**A target formation energy among crystals that contain lanthanum**

The aim is a crystal with a formation energy of -1.301 eV/atom, within 0.100 eV/atom, chosen from 10 crystals that contain lanthanum. Candidates are calculated one by one with PBE in VASP.

For every candidate the mean atomic mass is known in advance, as the following table shows.

```
candidate,mean atomic mass (u)
La2BiO2 (I4/mmm),103.76
LaTiAl2O6 (P3m1),33.67
La3ZnNi3 (Cmcm),94.03
LaTaO4 (P2/c),63.98
LaAg (CsCl type),123.39
LaGaBi2O6 (R3),72.26
La3Zn4Ni2Pd2 (Immm),91.68
LaLuTa2O8 (C2),66.98
La2YScO6 (Pm),50.77
LaTaO4 (C2/c),63.98
```

Within crystals that contain lanthanum, earlier results point to a trend: the mean atomic mass and the formation energy mostly increase together. I choose the next candidate with this in mind.

For LaLuTa2O8, the first candidate, I find -3.255 eV/atom.

The result is too low. The next candidate should have a higher mean atomic mass, so I take La2BiO2, with 103.76 u, and obtain -2.707 eV/atom.

Too low, then. I move to LaAg, whose mean atomic mass is higher at 123.39 u, and get -0.268 eV/atom.

Let me sum up where the search stands after three runs. Judging by the results and the rule I followed, the mean atomic mass I need lies between 103.76 u and 123.39 u. No candidate left untried has a mean atomic mass in that window. The best I found was -0.268 eV/atom, for LaAg.